We search 9 crystals of space group P4/mbm for a band gap of 2.604 eV, within 0.100 eV, running WC in FLEUR MaX-R8.1 for one candidate at a time. The crystal structures had been relaxed with PBE before these calculations. Below, each candidate appears with its mean atomic mass, which is already known.

```
candidate  mean atomic mass (u)
Ta3B2                     112.9
Zr2InAu2                  138.2
Ta2NbB2                    95.3
Cs2IF                     102.9
K2HCl                      28.7
Rb2HCl                     51.8
Na2HCl                     20.6
Li2HCl                     12.6
Zr2FeB2                    52.0
```

The choice is guided by earlier results for crystals of space group P4/mbm, where a higher mean atomic mass mostly went along with a smaller band gap. Candidate one: Ta2NbB2. Result: 0.000 eV. That's too low, so next is a crystal with a lower mean atomic mass: Na2HCl, at 20.6 u. It gives 2.644 eV. That matches the target within the tolerance. This crystal is the one we were looking for.